The task: find the biaxial strain in the (10-10) plane at which Co2NiRuSi8 (R3m) has a volume per atom of 13.261 Å³, give or take 0.020 Å³. Calculations with PBE, run in VASP, will answer it. In this tutorial, the only settings we can run are -2, -1, 0, +1 and +2 %.

Our first try is at 0 %, and it gives 13.490 Å³. So far the value is too high. Since stretching a crystal usually gives it more volume, the next setting should lie on the side this points to, so we try -1 %. It gives 13.370 Å³. Next, we draw a straight line through the last two points. It meets the target near -1.9 %, so we run at -2 %, the closest setting, and get 13.260 Å³. Here the result matches the target of 13.261 Å³ within the tolerance, and the search ends.